We look among 12 crystals of two elements for a transverse speed of sound of 3.08 km/s within 0.10 km/s, calculating one candidate after another with PBE in VASP. Mean nearest-neighbour distance for each candidate, from earlier calculations:

```
candidate    structure  mean nearest-neighbour distance (Å)
BSb           wurtzite                               2.2803
Mn3Pt       Cu3Au type                               2.5753
KPb2       cubic Laves                               3.5952
KF           rock salt                               2.7106
SiSn3            P-4m2                               2.7158
ZnO             P6_3mc                               2.0036
Li5Zn            P-62m                               2.8267
InPd         CsCl type                               2.8626
AgAu            P4/mmm                               2.9097
Ni3Rh       Cu3Au type                               2.5586
SiGe                Pm                               2.4015
TaW2              Fmmm                               2.7532
```

Earlier results for crystals of two elements show that those with a larger mean nearest-neighbour distance mostly have a lower transverse speed of sound. This guides the choice.

TaW2 comes first and yields 2.46 km/s. Too low. Next is Ni3Rh, whose mean nearest-neighbour distance is smaller (2.5586 Å). Result: 3.05 km/s. This matches 3.08 km/s within the tolerance, so this crystal is the one looked for.